Using HSE06+D3(BJ) in VASP, I went through 12 crystals that contain selenium one at a time to find one with a minimum direct gap of 4.14 eV, allowing 0.10 eV. The geometries came from an earlier relaxation with PBEsol. For every candidate the mean atomic mass was already available, as listed below.

```
candidate,structure,mean atomic mass (u)
MgSe,wurtzite,51.6
Na3PSe4,I-43m,52.0
Bi2SeO2,I4/mmm,105.8
ZnHgSe2,P3m1,106.0
Mg4Te3Se,P3m1,69.9
Zn2Hg2SeS3,P3m1,88.4
CdSe,wurtzite,95.7
GaInSeS,Pmn2_1,73.9
AlInCu2Se4,I-4,73.1
Na3SbSe4,I-43m,63.3
Na3AsSe4,I-43m,57.5
Zn2Be2SeS3,P3m1,40.5
```

I relied on a trend seen in earlier results for crystals that contain selenium: a higher mean atomic mass mostly came with a smaller minimum direct gap.

1. My first pick was GaInSeS, with a result of 2.14 eV.
2. That was too low, so I took a crystal with a lower mean atomic mass next: Zn2Be2SeS3, with a mean atomic mass of 40.5 u. It gave 4.18 eV.

The result was within the tolerance, so the search among the crystals ended here after two runs.